Searching crystals that contain sodium for a target effective hole mass

Target: an effective hole mass of 0.423 mₑ, within 0.100 mₑ. The candidates are 11 crystals that contain sodium. Their effective hole mass is calculated one by one with PBE in GPAW. The crystal structures were relaxed beforehand with PBEsol. Earlier calculations give the band gap of each candidate. The table lists them.

```json
[
  {"candidate": "NaH2N (Fddd)", "band gap (eV)": 2.0},
  {"candidate": "Na4CrSO8 (Amm2)", "band gap (eV)": 2.8},
  {"candidate": "CsNaPb2I6 (P4/mmm)", "band gap (eV)": 1.2},
  {"candidate": "NaLuC4 (Cm)", "band gap (eV)": 2.2},
  {"candidate": "CsNaPb2Cl6 (P4/mmm)", "band gap (eV)": 1.9},
  {"candidate": "NaBiSe2 (R3m)", "band gap (eV)": 1.3},
  {"candidate": "NaSi (C2/c)", "band gap (eV)": 1.1},
  {"candidate": "NaLi2AgH8N4 (C2)", "band gap (eV)": 2.3},
  {"candidate": "NaScTi2O6 (P4/mmm)", "band gap (eV)": 1.5},
  {"candidate": "NaAgCl2 (P4/mmm)", "band gap (eV)": 1.3},
  {"candidate": "NaAgCl2 (P-3m1)", "band gap (eV)": 1.6}
]
```

Earlier results for crystals that contain sodium show a trend. Those with a larger band gap mostly have a larger effective hole mass. This guides the choice. The rule applies only to crystals that contain sodium. The search starts with CsNaPb2I6. The result is 0.122 mₑ. The value falls short. A larger band gap should help. NaBiSe2 has 1.3 eV and gives 0.358 mₑ. This is the crystal sought. The search is complete.